The target is a density of 6.65 g/cm³ for CaZn5 (P6/mmm), within 0.04 g/cm³. The setting to vary is share of Zn replaced by Cu. Each run uses PBEsol in VASP 6.6.1. The settings at which a calculation may be performed are restricted to 0, 40, 60, 80 and 100 %.

The search begins at 0 %. There the value is 6.04 g/cm³. The first value was too low. It came from a setting at the end of the range. Every other setting lies on the same side. We try 60 % and get 6.50 g/cm³. A linear estimate from the last two runs points to about 80 %. The run at 80 % is the nearest possible. Its value is 6.65 g/cm³. The target is met within the tolerance. That ends the search after three runs.

All runs are collected in the table below. The order is the order of calculation.

| share replaced (%) | density (g/cm³) |
|---|---|
| 0 | 6.04 |
| 60 | 6.50 |
| 80 | 6.65 |